LaYSc2O6 (R32): finding the pressure that gives the wanted lattice parameter a

For LaYSc2O6 (R32), at which pressure does the lattice parameter a come to 5.66 Å within 0.01 Å? This is settled by PBE calculations in Quantum ESPRESSO 7.5. Runs can only be done at 0, 2, 4 and 8 GPa. Nothing in between is available.

A first calculation at 2 GPa comes out at 5.71 Å. 4 GPa was chosen next because pressure usually shortens the lattice parameters and the last value was too high. It comes out at 5.69 Å.

By a linear estimate the target sits at about 7.0 GPa, so the next run is at the nearest available setting, 8 GPa. Result: 5.66 Å. That is near enough to 5.66 Å. Search finished after three runs.